What biaxial strain in the (001) plane gives NiPdSi2 (P2_1/m) the in-plane stress we are after

We set out to find which biaxial strain in the (001) plane gives NiPdSi2 (P2_1/m) an in-plane stress of −2.13 GPa, within 0.50 GPa, by calculating with WC in SIESTA. Any answer has to come from a short list, since runs are available at -1.5, -0.75, +0.75 and +1.5 % and nowhere in between.

A first calculation at +0.75 % comes out at 2.49 GPa. Because more stretching needs more tensile stress, a value that is too high points towards −1.5 %. Running that setting yields −4.79 GPa.

A linear estimate from the last two runs points to roughly −0.68 %, so the next run is at −0.75 %, the nearest available, giving −2.35 GPa. Close enough to the target of −2.13 GPa, that result ends the search.